Which of 11 crystals that contain bismuth has a shear modulus of 30.6 GPa, within 2.0 GPa? We calculate the shear modulus for one candidate at a time with r2SCAN in the unnamed plane-wave code.

Earlier calculations provide the following values of the mean nearest-neighbour distance for the candidates.

```
candidate            mean nearest-neighbour distance (Å)
La4Pt4Bi3Sb (P-43m)                                 2.97
LiIn2BiSe2 (I-4m2)                                  2.65
LiIn2BiSeS (Imm2)                                   2.60
Al2In2BiAs3 (Pm)                                    2.54
LaScFeBiO6 (R3)                                     2.08
Al3BiO6 (R3)                                        1.92
RbMgBi (P4/nmm)                                     3.26
Y4BiSb3 (Pm-3m)                                     3.12
ScFeBi2O6 (R3)                                      2.05
Li2In4Bi2Se3S (C2)                                  2.60
Al2InBiAs2 (P3m1)                                   2.57
```

Among crystals that contain bismuth, a larger mean nearest-neighbour distance mostly goes with a lower shear modulus, according to earlier results. The search uses this to choose among the candidates. The first candidate is LiIn2BiSeS, with a shear modulus of 15.7 GPa. To bring the result up toward the target, we choose a smaller mean nearest-neighbour distance: Al2InBiAs2 with 2.57 Å, giving 25.4 GPa. The result lies below the target. We move to a smaller mean nearest-neighbour distance and take LaScFeBiO6 (2.08 Å), which yields 63.6 GPa. Joining the last two results by a straight line gives a mean nearest-neighbour distance of roughly 2.50 Å. We take Al2In2BiAs3 (2.54 Å), the nearest candidate left, and obtain 31.5 GPa. With this result, the crystal matches the target, and the search finishes.